Calculations with PBE in CP2K 2026.2 are run on one candidate at a time to find which of 13 crystals that contain cobalt has an elastic constant C11 of 151.05 GPa, within 7.00 GPa. The formation energy of each candidate, from earlier calculations, is listed below.

```
candidate              formation energy (eV/atom)
LuCo2SiGe (I4mm)                            -0.64
CoNi2Sn6 (I4/mmm)                           -0.03
Al2CoCu (Heusler)                           -0.35
FeCo (CsCl type)                            -0.10
CoIrSi2 (P4/mmm)                            -0.27
CoPd2Si6 (I4/mmm)                           -0.24
TiAlCoAg (P4mm)                             -0.25
CoSi (P2_13)                                -0.52
AlGaCo (half-Heusler)                       -0.18
Al2CoRu (Heusler)                           -0.62
CoPt2Si6 (I4/mmm)                           -0.40
CoNi2Ge6 (I4/mmm)                           -0.11
Al2CoCu (P4/mmm)                            -0.40
```

In crystals that contain cobalt, as earlier results show, a lower elastic constant C11 mostly accompanies a higher formation energy. The search uses this as a guide. A first calculation, for LuCo2SiGe, gives 230.56 GPa. Above target. Next is CoPt2Si6, whose formation energy is higher, at -0.40 eV/atom. It returns 229.27 GPa. The last result is too high, so a crystal with a higher formation energy comes next: AlGaCo, at -0.18 eV/atom. It gives 169.73 GPa. By a linear estimate, the target corresponds to a formation energy of about -0.11 eV/atom. Of the remaining candidates, CoNi2Ge6 is closest at -0.11 eV/atom. Its result is 152.59 GPa. This crystal is the one sought, and the search ends.